We search for the strain along [11-20] under uniaxial stress that sets the density of Ta5N6 (P6_3/mcm) to 13.263 g/cm³ within 0.005 g/cm³. Each run uses PBE in VASP. Calculations are available only at -0.5, 0, +0.5 and +1 %.

We start at 0 %. This gives 13.327 g/cm³.

The result to date is too high. The next step follows from the fact that stretching a crystal usually lowers its density. Setting +1 % gives 13.261 g/cm³. The search is complete after two runs, as this result lies within the tolerance.